The aim is to find, among 13 films that contain silicon, a crystal whose work function equals 4.720 eV to within 0.040 eV. Candidates are evaluated successively by PBE calculations with GPAW. The mean nearest-neighbour distance of each candidate, known from earlier calculations, is listed below.

\begin{tabular}{lrrr}
\hline
candidate & crystal structure & film & mean nearest-neighbour distance (Å) \\
\hline
HfPtSi2(010) & Pmc2\_1 & 13.6 Å & 2.55 \\
PtSi(010) & Pnma & 5.5 Å & 2.40 \\
SiPbC2(11-20) & P3m1 & 8.6 Å & 2.01 \\
Mn2GaSi(100) & Pmn2\_1 & 3.8 Å & 2.45 \\
ZrTiSi2(010) & P2\_1/m & 7.4 Å & 2.51 \\
HfSiSe(100) & P4/nmm & 8.9 Å & 2.62 \\
WSiGe(100) & Cmmm & 9.3 Å & 2.56 \\
Si3GeC2(100) & Imm2 & 4.9 Å & 1.96 \\
TiPtSi(110) & half-Heusler & 6.3 Å & 2.48 \\
MoSi2(110) & I4/mmm & 9.1 Å & 2.55 \\
Ni2SiGe(100) & Pmn2\_1 & 3.4 Å & 2.23 \\
CoNiSiGe(010) & Pmc2\_1 & 17.7 Å & 2.30 \\
ZrSi(010) & Pnma & 3.8 Å & 2.57 \\
\hline
\end{tabular}

Earlier results for films that contain silicon show that those with a larger mean nearest-neighbour distance mostly have a smaller work function. This tendency guides the choice of candidates.

The first candidate is Si3GeC2(100), with a calculated work function of 5.138 eV. The value lies above the target. The next candidate, Ni2SiGe(100), has a larger mean nearest-neighbour distance of 2.23 Å and gives 4.614 eV. This result is too low, so a crystal with a smaller mean nearest-neighbour distance is chosen next: SiPbC2(11-20), with a mean nearest-neighbour distance of 2.01 Å. It gives 4.722 eV. This crystal is therefore the one sought, and the search ends after three runs.